### Finding a target Young's modulus among crystals of two elements

Goal: a Young's modulus of 236.5 GPa, to within 10.0 GPa. The candidates are 8 crystals of two elements. MACE-MPA-0 calculations in MACE are run for one at a time.

Below is the volume per atom of each candidate, taken from earlier calculations.

```
candidate          volume per atom (Å³)
CoTc (C2/m)                       12.50
SrC2 (C2/c)                       19.35
FeSn2 (P4/mmm)                    20.48
ZrC (zinc blende)                 16.33
MgO (wurtzite)                    12.11
VRu3 (Cu3Au type)                 13.79
In4Pd (Ccce)                      24.49
NiO (R-3m)                         9.59
```

The choice is guided by earlier results. In crystals of two elements, a larger volume per atom mostly comes with a lower Young's modulus.

The search begins with In4Pd. It gives 16.9 GPa. Below target, so the search turns to a smaller volume per atom. VRu3 has 13.79 Å³ and gives 295.4 GPa. A straight line through the last two results puts the target at a volume per atom of about 16.05 Å³. Of those left, ZrC comes nearest, at 16.33 Å³. It gives 135.6 GPa. After three runs, no match has turned up. The guiding rule, together with these results, places the wanted volume per atom between 13.79 Å³ and 16.33 Å³. No candidate left to try lies inside that window. Of all the crystals computed, VRu3 came nearest, with 295.4 GPa.